We ask at which biaxial strain in the (0001) plane the volume per atom of Cd2AsBr (P3m1) reaches 31.43 Å³, within 0.02 Å³, and answer this with MACE-MPA-0+D3(BJ) calculations in MACE. Runs are available at -0.5, 0, +0.5 and +1 % and at no other settings.

The first run, at 0 %, gives 31.21 Å³. The value so far is too low. Since stretching a crystal usually gives it more volume, the next run moved to +0.5 %, which gave 31.33 Å³. Following a straight line through the two most recent runs, we expect the target around +0.92 %. At +1 %, the nearest available setting, we obtain 31.43 Å³. That result lies within the tolerance, and no further runs were needed. The search took three runs in total.